This entry searches 15 crystals of space group R3m for a density of states at the Fermi level of 0.18 states/eV per atom. A deviation of 0.02 states/eV per atom is accepted. Each candidate is calculated in turn with PBEsol in VASP. The table below lists one value per candidate. That value is the volume per atom, taken from earlier calculations.

<table>
<tr><th>candidate</th><th>volume per atom (Å³)</th></tr>
<tr><td>In2SbAs</td><td>31.394</td></tr>
<tr><td>LaYCF</td><td>17.214</td></tr>
<tr><td>Zn2Pb2As3P</td><td>25.476</td></tr>
<tr><td>Ga2SbAs</td><td>25.649</td></tr>
<tr><td>Ga2SbP</td><td>24.183</td></tr>
<tr><td>Be2Pb2As3P</td><td>22.569</td></tr>
<tr><td>GaInSb2</td><td>31.611</td></tr>
<tr><td>GaInBi2</td><td>34.781</td></tr>
<tr><td>LaPrCF</td><td>17.664</td></tr>
<tr><td>InTlPN</td><td>20.874</td></tr>
<tr><td>Mg2Pb2As3P</td><td>28.208</td></tr>
<tr><td>Al2BiP</td><td>25.656</td></tr>
<tr><td>In2SbP</td><td>29.859</td></tr>
<tr><td>GaInCuO4</td><td>11.582</td></tr>
<tr><td>GaInSbAs</td><td>28.411</td></tr>
</table>

For crystals of space group R3m, the volume per atom and the density of states at the Fermi level tend to move in opposite directions. A larger volume per atom usually means a lower density of states at the Fermi level. The search uses this pattern. For Be2Pb2As3P, the first candidate, the density of states at the Fermi level is 0.12 states/eV per atom. The result falls short. Next comes InTlPN, with a smaller volume per atom of 20.874 Å³. The calculation gives 0.19 states/eV per atom. This result meets the target of 0.18 states/eV per atom. The search ends with this crystal.